Target: density of CoPtO2 (R-3m) equal to 11.77 g/cm³ ± 0.03 g/cm³, varying the pressure. Method: PBE, run in the unnamed code. Runs can be performed at -2, -1, 0, 0.3, 0.7, 1.5, 3, 5, 7.5 and 10 GPa, and at no other setting.

A first calculation at 0 GPa returns 11.28 g/cm³. It is known that pressure raises the density. With the present value too low, the next run uses 5 GPa and gives 11.52 g/cm³.

Assuming a straight line through the last two results, the target lies near 10.21 GPa. The run is made at the closest available setting, 10 GPa, and gives 11.75 g/cm³. The tolerance is met, and no further runs are needed. The search took three runs.

All runs described above are listed below in the order in which they were made.

| pressure (GPa) | density (g/cm³) |
|---|---|
| 0 | 11.28 |
| 5 | 11.52 |
| 10 | 11.75 |